# A screen of crystals that contain arsenic for a chosen band gap

The task was to find a crystal with a band gap of 1.07 eV, within 0.09 eV, among 14 crystals that contain arsenic. Calculations used revTPSS in VASP, one crystal after another. A prior relaxation with r2SCAN supplied the crystal structures.

For each candidate, the mean atomic mass was known in advance. The table gives it.

```
candidate    structure  mean atomic mass (u)
Ga4In4As3P5       Amm2                 69.86
Al6AsN5             Cm                 25.57
Ga4In4AsP7          Pm                 64.37
Cd4As2Se         P-6m2                 96.92
Al2AsN              Cm                 35.72
In4Sb2AsP           Pm                101.09
AlGa2Sb2As        Imm2                 80.81
Ca3AsPO8           R3m                 27.24
LuPb2AsS6       P4/mmm                 85.67
TaNbAs4           P2/m                 95.59
MgVAsO6             Cm                 27.35
CoAsS            P2_13                 55.30
Al3Ga2InAs6         Pm                 65.40
AlIn7AsP7           Pm                 70.15
```

For crystals that contain arsenic, earlier data linked mean atomic mass and band gap. A higher mean atomic mass mostly came with a smaller band gap. That guided which candidate we tried.

The search began with AlGa2Sb2As, which gave 0.31 eV. The value fell short, so we moved to a lower mean atomic mass. Al3Ga2InAs6, at 65.40 u, gave 1.07 eV. With 1.07 eV, Al3Ga2InAs6 was close enough to 1.07 eV. The search used two runs.